## Tuning AlGa2InSb4 (Cm) to a set mean nearest-neighbour distance through the pressure

The mean nearest-neighbour distance of AlGa2InSb4 (Cm) depends on the pressure. Which pressure gives 2.60 Å, within 0.01 Å? PBEsol calculations in GPAW 26.7.0 are used to find out. Runs are available only at 0, 1.5, 3, 4.5 and 6 GPa.

Run 1 at 0 GPa gives 2.67 Å.

The value so far is too high. Since pressure usually brings the atoms closer together, the next setting is 1.5 GPa. It gives 2.64 Å.

By a straight line through the last two results, the target lies near 3.5 GPa. So the next run is at 3 GPa. It gives 2.62 Å.

A straight line through the last two runs reaches the target at about 4.5 GPa. The nearest setting available is 4.5 GPa. It gives 2.60 Å.

This meets the target of 2.60 Å. No further runs.